Which thickness of a film with (100) faces brings TiTa (Cmmm) to the target mean nearest-neighbour distance?

The aim is to find the thickness of a film with (100) faces at which TiTa (Cmmm) reaches a mean nearest-neighbour distance of 2.791 Å, to within 0.001 Å. We use EAM calculations, run in LAMMPS. We can only run the calculation at 4.9, 6.5, 8.1 and 9.7 Å.

Our first run is at 8.1 Å and gives 2.786 Å.
The value is too low. With a single run we cannot yet tell the direction, so the next run is at 4.9 Å, which gives 2.775 Å.
That moved away from the target. The next run is at 9.7 Å, on the other side, and gives 2.792 Å.
This is close enough to the target of 2.791 Å, and the search ends after three runs.